Screening crystals of space group P4mm that contain oxygen for maximum zone-centre phonon frequency without LO shift

Among 8 crystals of space group P4mm that contain oxygen, which has a maximum zone-centre phonon frequency without LO shift of 316 cm⁻¹, within 7 cm⁻¹? We calculate the maximum zone-centre phonon frequency without LO shift for one candidate after another with rVV10 in the unnamed plane-wave code.

Earlier calculations give the following values of mean nearest-neighbour distance for the candidates.

```
candidate  mean nearest-neighbour distance (Å)
SrSnO2                                  2.3040
PbTiO3                                  2.0076
CdSnO2                                  2.2454
ZnSn3O4                                 2.1776
CuSnO2                                  2.0505
BaSnO2                                  2.3662
CaSnO2                                  2.2380
ZnGeO2                                  2.0415
```

The choice is guided by a trend seen in earlier results for crystals of space group P4mm that contain oxygen: a larger mean nearest-neighbour distance mostly comes with a lower maximum zone-centre phonon frequency without LO shift. The first candidate is CuSnO2. Its maximum zone-centre phonon frequency without LO shift comes out as 509 cm⁻¹. The value exceeds the target, so the choice moves to a larger mean nearest-neighbour distance. CdSnO2 (2.2454 Å) gives 457 cm⁻¹. The result exceeds the target. We therefore choose BaSnO2, whose mean nearest-neighbour distance is larger (2.3662 Å), and obtain 315 cm⁻¹. This crystal is the one sought, and the search ends.